Elastic constant C11 across crystals that contain tin: finding a crystal with a set value

Using UPET and PET-OMat-S, the elastic constant C11 of 8 crystals that contain tin is calculated candidate by candidate until one reaches 88.6 GPa within 1.0 GPa. Here are the candidates together with their volume per atom, taken from earlier calculations.

```
candidate      structure  volume per atom (Å³)
CaCoNiSn2          I-4m2                 20.66
Sn2PbTe2Se          P3m1                 32.16
CuAgSn      half-Heusler                 19.77
V3Mn3Sn2           P-6m2                 14.53
Si5Sn3             P-43m                 25.79
CdSnTeS           P4/mmm                 27.24
Sn8Te4SeS3          R-3m                 29.09
Mg2ZnNiSn2           R3m                 20.61
```

Earlier results for crystals that contain tin show that those with a larger volume per atom mostly have a lower elastic constant C11. This guides the choice of the next candidate.

1. We begin with Mg2ZnNiSn2 and obtain 97.2 GPa.
2. To bring the value down, CaCoNiSn2 is calculated (volume per atom 20.66 Å³, larger): 89.1 GPa.

With this crystal the search ends after two runs.